# Target volume per atom for HfTiNbN3 (P-3m1): search over strain along [0001] under uniaxial stress

Calculations with PET-OMat-S in UPET are used to determine the strain along [0001] under uniaxial stress at which the volume per atom of HfTiNbN3 (P-3m1) equals 10.770 Å³, within 0.010 Å³. Runs can be performed at -3, -1.5, 0, +1.5 and +3 %, and at no other setting.

The first run, at 0 %, gives 10.798 Å³.

It is known that stretching a crystal usually gives it more volume. As the value was too high, the search moved to -3 %, and the result was 10.700 Å³.

Linear estimation from the last two runs places the target near -0.9 %. The closest available setting, -1.5 %, gives 10.750 Å³.

Neither -1.5 % nor 0 % gives a result within the tolerance of the target value, although the target of 10.770 Å³ lies between their results and no setting lies between them. The best available result is 10.750 Å³, at -1.5 %. By linear interpolation, the target would be reached near -0.9 %.

All runs are collected in the following table in the order of execution.

| strain (%) | volume per atom (Å³) |
|---|---|
| 0 | 10.798 |
| -3 | 10.700 |
| -1.5 | 10.750 |